Shear modulus target across crystals of space group Cmmm

Goal: among 10 crystals of space group Cmmm, find one with a shear modulus of 100.5 GPa, within 4.0 GPa. Shear modulus is calculated one candidate at a time with PBE in the unnamed plane-wave code. Volume per atom of the candidates, from earlier calculations:

| candidate | volume per atom (Å³) |
|---|---|
| NbSiO4 | 9.9 |
| NbOsO4 | 11.4 |
| FeNiF4 | 12.0 |
| Mg3Sn | 23.3 |
| WMo | 16.0 |
| Li7Sn2 | 17.7 |
| WMo2O9 | 15.2 |
| Li7Pb2 | 18.7 |
| TaRuO4 | 11.5 |
| Li7Ge2 | 15.2 |

The choice follows a trend seen before in crystals of space group Cmmm. A larger volume per atom there mostly means a lower shear modulus.

Starting with TaRuO4, the shear modulus comes out as 75.8 GPa. This lies below the target. A crystal with a smaller volume per atom is tried next: NbSiO4, at 9.9 Å³. The result is 156.5 GPa. Straight-line estimate for volume per atom: 11.0 Å³. Of the remaining crystals, NbOsO4 (11.4 Å³) comes closest. Result 99.3 GPa. Target met. This crystal ends the search after three runs.